### Screening of crystals that contain lead for a target mean nearest-neighbour distance

The task was to find which of 14 crystals that contain lead has a mean nearest-neighbour distance of 1.95 Å, within 0.04 Å. The mean nearest-neighbour distance was calculated for one candidate at a time with SevenNet-0 in SevenNet.

Known values of the mean atomic mass for the candidates are tabulated below.

| candidate | structure | mean atomic mass (u) |
|---|---|---|
| CaTi2PbO6 | Pmm2 | 43.90 |
| BaPbBr2F2 | R-3m | 90.39 |
| CaZr2PbO6 | Pmm2 | 52.57 |
| LaInPb | I4_1md | 153.64 |
| CaZr2PbO6 | Amm2 | 52.57 |
| SnPb4Se5 | I4/mmm | 134.24 |
| SrZr2PbO6 | P4mm | 57.33 |
| SnPbO3 | Amm2 | 74.78 |
| La2ZrPbO6 | R32 | 67.22 |
| PbZrO3 | Pnma | 69.28 |
| RePbF6 | R-3m | 63.42 |
| MoPb2O5 | C2/m | 73.79 |
| BaSrTiPbO6 | Pmm2 | 57.60 |
| TaPb2BiO6 | Fm-3m | 90.03 |

Earlier results for crystals that contain lead showed that those with a higher mean atomic mass mostly had a larger mean nearest-neighbour distance. This trend was used to choose the next candidate.

The search started with TaPb2BiO6, which gave 2.23 Å. Too high. The next candidate, La2ZrPbO6, had a lower mean atomic mass (67.22 u) and gave 2.20 Å. To bring the value down, a lower mean atomic mass was needed. CaTi2PbO6, at 43.90 u, was calculated and returned 1.97 Å. The requirement was met, and no further crystals were examined.